**Nb (bcc): finding the right pressure for a target density**

So for Nb (bcc), we're looking for the pressure where the density comes out at 9.17 g/cm³, within 0.03 g/cm³. The runs are PBEsol, done in VASP. We can't pick any setting we like. We can run at 0, 4, 8 and 16 GPa, and only there.

The first run is at 0 GPa, and it gives 8.82 g/cm³. Our value is too low. Because pressure raises the density, the next step is 8 GPa. It gives 9.18 g/cm³. This one is within the tolerance. So we are finished. It took two runs.